To find the biaxial strain in the (001) plane that brings the density of WMo3N2 (Cm) to 12.01 g/cm³ (within 0.03 g/cm³), I ran a series of PET-OMAD-S calculations in UPET. The only settings I can do runs at are -4.5, -3, -1.5 and 0 %.

My first run was at 0 %, which gives 11.65 g/cm³. So far the value is too low. We know that stretching a crystal usually lowers its density, so the next setting I tried was -1.5 %. It gave 11.86 g/cm³.

A linear estimate from the last two runs gives roughly -2.6 %, so the next run was at -3 %, the closest I can do, with 11.99 g/cm³. That is within the tolerance, so I stopped there.